**A target density among crystals of space group P4/mmm**

A density of 5.63 g/cm³, within 0.20 g/cm³, is the target for a search among 9 crystals of space group P4/mmm. Each candidate is calculated in turn with SevenNet-l3i5 in SevenNet.

For every candidate, the mean atomic mass is available in advance, as listed here.

| candidate | mean atomic mass (u) |
|---|---|
| MnFePd6 | 93.66 |
| ZnNi | 62.04 |
| AgRh | 105.39 |
| ZnPbS2 | 84.17 |
| RbLaSn2O6 | 55.78 |
| YCd4SbO4 | 72.43 |
| LaTa2TlO7 | 74.29 |
| Ba2YCu3O8 | 48.73 |
| NaNb4O5F | 44.87 |

Among crystals of space group P4/mmm, a higher mean atomic mass has mostly gone with a higher density in earlier results. The choice of candidate is guided by this.

For YCd4SbO4, the first candidate, a density of 6.45 g/cm³ is obtained. With the result too high, RbLaSn2O6 is calculated next, as its mean atomic mass of 55.78 u is lower. The value obtained is 6.60 g/cm³. A step away from the target is seen for RbLaSn2O6, against the rule of thumb. The mean atomic mass is thus not all that matters. The search is resumed. A lower mean atomic mass is sought because the last value is too high. The candidate NaNb4O5F (44.87 u) is taken and gives 5.54 g/cm³. This is the crystal that was looked for. The search is concluded after three runs.